Adjusting the share of Se replaced by Te to reach a wanted mean nearest-neighbour distance in ZrTiSe4 (single layer)

Problem: at which share of Se replaced by Te does the mean nearest-neighbour distance of ZrTiSe4 (single layer) reach 2.695 Å, within 0.010 Å? We answer this with calculations using PBE in GPAW 26.7.0. Only the settings 0, 37.5, 62.5, 87.5 and 100 % are available for the calculations.

At 0 %, the calculation gives 2.606 Å. A first result below the target at the outermost setting leaves only one direction open. The search therefore turns to 62.5 % and finds 2.691 Å. The result agrees with the target 2.695 Å within the tolerance. We stop after two runs.